The question for this entry: which of 10 crystals of space group P-3m1 has a formation energy of -1.230 eV/atom, within 0.060 eV/atom? We calculate the formation energy with PBEsol in ABINIT 10.8.3, one candidate at a time.

From earlier calculations we already know the mean nearest-neighbour distance of every candidate. Here they are:

```
candidate  mean nearest-neighbour distance (Å)
Sc3Si2Cl                                 2.656
AlGaCu2O4                                1.871
Pb3TeSe2                                 3.084
ZrHf2C3                                  2.311
HgPb2Te3                                 3.126
ScInCu2O4                                1.895
GaInCu2O4                                1.895
Sc3C2Cl                                  2.332
Cs2PtSi2                                 2.750
Sc3Ge2Cl                                 2.676
```

To pick candidates we lean on earlier results for crystals of space group P-3m1: those with a larger mean nearest-neighbour distance mostly have a higher formation energy. First up is Sc3Ge2Cl, with a result of -1.006 eV/atom. That is too high, so next we take a crystal with a smaller mean nearest-neighbour distance: Sc3C2Cl, whose mean nearest-neighbour distance is 2.332 Å. It gives -1.062 eV/atom. Too high. The next candidate is ZrHf2C3, with a smaller mean nearest-neighbour distance of 2.311 Å, and it gives -0.989 eV/atom. The value for ZrHf2C3 moved the wrong way, which shows that the mean nearest-neighbour distance is not the whole story. We keep going. To bring the value down we choose a smaller mean nearest-neighbour distance: GaInCu2O4 has 1.895 Å and gives -1.204 eV/atom. This is within the tolerance, so the search ends with this crystal after four runs.